### Finding the biaxial strain in the (0001) plane that gives MoN (NiAs type) a target Fermi velocity

Using PBEsol in VASP, I searched for the biaxial strain in the (0001) plane that gives MoN (NiAs type) a Fermi velocity of 6.89 ×10⁵ m/s, within 0.02 ×10⁵ m/s. Only the settings 0, +0.75, +1.5 and +2.25 % can be calculated here.

I start at 0 %, which gives 7.08 ×10⁵ m/s. At the extreme setting used first, the computed value is too high. The remaining settings lie on a single side, and +0.75 % is taken next. It gives 7.01 ×10⁵ m/s. A linear estimate gives about +2.04 %. The nearest setting to that is +2.25 %, where the result is 6.77 ×10⁵ m/s. The last two runs, joined by a straight line, point to about +1.50 %. I take +1.5 % as the nearest setting and obtain 6.90 ×10⁵ m/s. With this, the search is done. The result is within the tolerance, and it took four runs.

The following table gives every run from the steps above, listed in the order I ran them.

```json
[
  {"strain (%)": 0, "mean Fermi velocity (×10⁵ m/s)": 7.08},
  {"strain (%)": 0.75, "mean Fermi velocity (×10⁵ m/s)": 7.01},
  {"strain (%)": 2.25, "mean Fermi velocity (×10⁵ m/s)": 6.77},
  {"strain (%)": 1.5, "mean Fermi velocity (×10⁵ m/s)": 6.90}
]
```